At which biaxial strain in the (001) plane does PbTiO3 (P4mm) reach a mean nearest-neighbour distance of 2.048 Å, within 0.002 Å? We settle this with PBEsol calculations done in SIESTA. The calculations can be done at 0, +0.8, +1.6 and +2.4 % and at no other settings.

The first run, at 0 %, gives 2.032 Å. Our current value was too low. Physics helps here: stretching a crystal usually moves its atoms apart. That fixes the side of the next setting, +0.8 %, and the run there gave 2.042 Å.

A linear estimate from the two most recent runs gives about +1.28 %. The nearest available setting is +1.6 %, which yields 2.052 Å. No available setting meets the tolerance. The neighbours +0.8 % and +1.6 % bracket the target of 2.048 Å, yet both miss it. Of the two, +1.6 % comes closest with 2.052 Å, and interpolating linearly between them puts the target near +1.28 %.